At which share of Si replaced by Ge does Si (diamond) have a band gap of 1.772 eV, within 0.030 eV? Calculations with PBEsol0 in PySCF provide the answer. Before these calculations, the structures were relaxed with a different method, r2SCAN. The calculations can only be run at the following settings: 0, 12.5, 75 and 100 %.

Our first run is at 75 %. It gives 1.469 eV.

This value lies below the target. One run alone does not tell us in which direction to go, so we try 100 % next and obtain 1.224 eV.

We moved away from the target, so we turn round and try 12.5 %, on the other side, which gives 1.767 eV.

The result therefore meets the target of 1.772 eV within the tolerance, and we end the search.